Finding the biaxial strain in the (0001) plane that gives Mg3Au (P6_3/mmc) a chosen mean nearest-neighbour distance

For Mg3Au (P6_3/mmc), the task is to find the biaxial strain in the (0001) plane at which the mean nearest-neighbour distance equals 2.7428 Å to within 0.0010 Å. The runs below are PBE calculations done in VASP. The set of allowed settings is limited to -1.6, -0.8, 0, +0.8 and +1.6 %.

At 0 %, the first run gives a value of 2.7523 Å. To correct a value that is too high, we use the fact that stretching a crystal usually moves its atoms apart. This leads to -1.6 %, and the run gives 2.7430 Å. With this result close enough to 2.7428 Å, the search ends after two runs.